The task is to find which of 8 crystals that contain arsenic has a mean nearest-neighbour distance of 2.280 Å, within 0.010 Å. The mean nearest-neighbour distance is calculated for one candidate at a time, with r2SCAN in the unnamed code. The following table gives the mean atomic mass of each candidate, known beforehand.

| candidate | structure | mean atomic mass (u) |
|---|---|---|
| SrRhAs | P6_3/mmc | 88.5 |
| AlGa3SbAsP2 | Amm2 | 61.8 |
| Al2InAs3 | P3m1 | 65.6 |
| Cu3AsS4 | P-43m | 49.2 |
| Ga2B3As5 | R3m | 54.6 |
| Li4Zn4As3P | P-43m | 45.4 |
| CdGeAsP | R3m | 72.7 |
| BaRu2As2 | I4/mmm | 97.9 |

The choice of candidates is guided by earlier results. For crystals that contain arsenic, those with a higher mean atomic mass mostly have a larger mean nearest-neighbour distance.

The first run is for CdGeAsP. It gives 2.447 Å. The target is lower than this. A lower mean atomic mass is needed. AlGa3SbAsP2, with 61.8 u, yields 2.416 Å. Too high a value calls for a lower mean atomic mass. The next candidate is Cu3AsS4, at 49.2 u. The result is 2.274 Å. This value is close enough to the target. No further crystal is checked.